Matching a set maximum zone-centre phonon frequency without LO shift within a group of crystals of three elements

The task is to find a crystal among 12 crystals of three elements whose maximum zone-centre phonon frequency without LO shift is 597 cm⁻¹. A deviation of 20 cm⁻¹ is allowed. We calculate one candidate after another with PBEsol in Quantum ESPRESSO.

We start from known values. The table shows the volume per atom of each candidate, taken from earlier calculations.

```
candidate     structure  volume per atom (Å³)
Hf2GeN4             R3m                 12.21
MgHF       half-Heusler                  9.61
Zn4Te3S           P-43m                 25.55
Al2BSb3           I-4m2                 25.13
Ta2PC          P6_3/mmc                 13.23
Tl2BrCl            R-3m                 33.35
Sr2HgN2          I4/mmm                 19.74
ZnNiPt2          P4/mmm                 13.30
ScAuS2             R-3m                 22.01
Ta2VN3              R32                  9.95
MnFe2Co            P3m1                  9.91
TaCo2Mo            Cmmm                 13.01
```

Earlier results for crystals of three elements show a trend. Those with a larger volume per atom mostly have a lower maximum zone-centre phonon frequency without LO shift. We use this to choose the next candidate.

We begin with Hf2GeN4, which gives 823 cm⁻¹. This is too high. So we pick a crystal with a larger volume per atom: Sr2HgN2, with 19.74 Å³. It gives 607 cm⁻¹. The result is close enough to the target. This crystal is the answer.